This entry records a search for the shear strain between [1-100] and [11-20] at which Fe2SnPbO6 (R3) has a mean nearest-neighbour distance of 2.0198 Å, to within 0.0005 Å. All runs use PBE in VASP 6.6.1. It should be recorded that runs were possible at 0, +2.25, +4.5 and +6.75 % and at no other settings.

A first calculation was made at 0 %. It gave 2.0230 Å.

Because the first run was made at the extreme setting and its result was too high, the search can proceed in one direction only. The run at +2.25 % followed and gave 2.0199 Å. The result agrees with the target of 2.0198 Å within the tolerance, so no further runs are needed. The search took two runs.